At which pressure does the lattice parameter b of YScAl2O6 (P2_1/c) reach 5.147 Å, within 0.002 Å? Calculations with PET-OMAD-S+D3(BJ) in UPET 0.3.1 answer this. Calculations are available only at the following settings: 0, 2.5, 5 and 7.5 GPa.

The search begins at 0 GPa, with a result of 5.182 Å. The value so far is too high. Since pressure usually shortens the lattice parameters, the next run moves to 5 GPa, which gives 5.156 Å. The last two runs, joined by a straight line, point to about 6.7 GPa. The run at 7.5 GPa, the nearest setting, gives 5.146 Å. Here the result meets the tolerance, and the search ends.